The target is an effective electron mass of 0.61 mₑ, within 0.02 mₑ. The candidates are 13 crystals of space group Pmm2. They are calculated one after the other with PBE in the unnamed plane-wave code.

Below are the candidates with their band gap, taken from earlier calculations.

| candidate | band gap (eV) |
|---|---|
| BaSrHf2O6 | 3.7 |
| KLaZr2O6 | 3.3 |
| Y2Sc3In3N8 | 1.1 |
| Y2Sc3Al2InN8 | 0.7 |
| WSnO5 | 0.9 |
| BaSrHfTiO6 | 2.6 |
| TiSnPb2O6 | 1.9 |
| ZrTiSn2O6 | 1.6 |
| BaSrZrPbO6 | 1.4 |
| HfSnPb2O6 | 2.2 |
| Zr2HfSnO8 | 2.4 |
| SrCaHf2O6 | 3.7 |
| AlIn3As2P2 | 0.4 |

The choice is guided by earlier results. For crystals of space group Pmm2, a larger band gap mostly means a larger effective electron mass. KLaZr2O6 is calculated first and gives 0.85 mₑ. This is too high. The next candidate should have a smaller band gap. TiSnPb2O6, at 1.9 eV, gives 0.61 mₑ. The result matches the target within the tolerance. The search ends with this crystal after two runs.